This search looks for the strain along [001] under uniaxial stress at which the band gap of Mo2TeS3 (Cm) equals 0.55 eV within 0.01 eV. Each run is a PBE+D3(BJ) calculation in GPAW 26.7.0. The workflow only runs at a fixed set of settings, so I can choose among 0, +1, +2 and +3 % and no other values.

I start at 0 %, which gives 0.61 eV.

Because the first run, at the end of the range, gave a value that was too high, I could only move in one direction. I chose +2 % and obtained 0.55 eV. This result is close enough to the target of 0.55 eV, and I end the search after two runs.